### Finding the biaxial strain in the (001) plane that gives Ga2TeS2 (I4_1md) the wanted density

This section looks for the biaxial strain in the (001) plane that brings the density of Ga2TeS2 (I4_1md) to 4.511 g/cm³ within 0.010 g/cm³. Each run is a MACE-MPA-0+D3(BJ) calculation in MACE. Runs can only be done at the following settings: -3.6, -2.4, -1.2 and 0 %.

We start at 0 % and get 4.283 g/cm³. The result so far is too low. Since stretching a crystal usually lowers its density, the next run uses -2.4 %, which gives 4.436 g/cm³. Fitting a straight line to the last two points gives about -3.6 %. The closest setting we can use is -3.6 %, with a result of 4.516 g/cm³. This value is close enough to the target, and we stop after three runs.